Determination of the strain along [0001] under uniaxial stress giving a set density for SrGaCu2 (R-3m)

For SrGaCu2 (R-3m), which strain along [0001] under uniaxial stress gives a density of 5.789 g/cm³ within 0.005 g/cm³? Calculations with PBEsol in VASP decide. The admissible settings are -1, -0.5, 0, +0.5 and +1 %, and no others.

Run 1 (0 %): 5.812 g/cm³.

The value is too high. Given that stretching a crystal usually lowers its density, the appropriate next setting is +0.5 %. The run with +0.5 % gives 5.786 g/cm³.

This is close enough to the target, and the search ends here after two runs.

Interpolating between the runs gives about +0.442 % for exactly 5.789 g/cm³.